We searched for the shear strain between [110] and [001] at which BaZrO3 (cubic perovskite) had a minimum direct gap of 3.260 eV, allowing a deviation of 0.010 eV. All runs used PBEsol in FLEUR. Before these calculations, the crystal structures had been relaxed with r2SCAN. We restricted ourselves to 0, +1.5, +3 and +4.5 %, because no calculations could be carried out at any other setting.

We began with a run at 0 %, which gave 3.337 eV.
We had started at one end of the range, and the result there was already too high. Because no setting lay further out on that side, the search could only continue in the other direction. The next run used +1.5 % and returned 3.257 eV.
That result fell within the tolerance of the target, and we ended the search after two runs.
By interpolating between the runs, we found that the value would be exactly 3.260 eV at about +1.44 %.